## Which of the crystals that contain gallium comes closest to a target minimum direct gap

The question is which of 13 crystals that contain gallium has a minimum direct gap of 1.171 eV, within 0.080 eV. The minimum direct gap is calculated with revPBE+D3(BJ) in GPAW, one candidate at a time. Structures came from an earlier relaxation with PBE.

The table lists the known mean atomic mass for each candidate.

| candidate | structure | mean atomic mass (u) |
|---|---|---|
| LuAlGa2Se6 | R3 | 82 |
| GaAlP2 | P3m1 | 40 |
| AlGa5P6 | Cm | 47 |
| Ga3AlN4 | Cm | 37 |
| Al2GaAs2P | P3m1 | 51 |
| GaInAsP | R3m | 73 |
| LuAlGa2O6 | R3 | 44 |
| Ga5SbP4 | Imm2 | 59 |
| LuAlGa2S6 | R3 | 53 |
| Ga3AlN4 | P3m1 | 37 |
| Al2GaInN4 | P-42m | 37 |
| Al2Ga2AsP3 | Amm2 | 45 |
| GaN | wurtzite | 42 |

The choice is guided by a trend seen in earlier results for crystals that contain gallium: a higher mean atomic mass mostly goes with a smaller minimum direct gap.

A first run on GaN yields 1.839 eV.

Too high. Moving to a higher mean atomic mass, the next candidate is Al2GaAs2P at 51 u, giving 1.221 eV.

Close enough: this is the crystal that was wanted.